# Finding a target band gap among crystals that contain germanium

The goal is to find, among 9 crystals that contain germanium, one with a band gap of 5.0 eV ± 0.2 eV. Each candidate is calculated with HSE06+D3(BJ) in VASP. The crystal structures were relaxed beforehand with PBEsol.

The table below lists the known mean atomic mass for every candidate.

| candidate | mean atomic mass (u) |
|---|---|
| SiGeO4 (Cmmm) | 27 |
| GePbC2 (P-4m2) | 76 |
| SiGeO4 (I4_1md) | 27 |
| CaGeCS (Pmm2) | 39 |
| Cs2GeI6 (Fm-3m) | 122 |
| GeO2 (P3_221) | 35 |
| Ge5C3 (P-43m) | 50 |
| MgGeCS (Pmm2) | 35 |
| K2GeSnCl6 (P4/mmm) | 48 |

For crystals that contain germanium, earlier results link a higher mean atomic mass to a smaller band gap in most cases. This trend guides which candidate is tried next.

First, MgGeCS is calculated, giving a band gap of 1.2 eV.

Too low. The next candidate, SiGeO4 (Cmmm), has a lower mean atomic mass of 27 u and gives 5.1 eV.

The search therefore ends here, with this crystal as the one sought.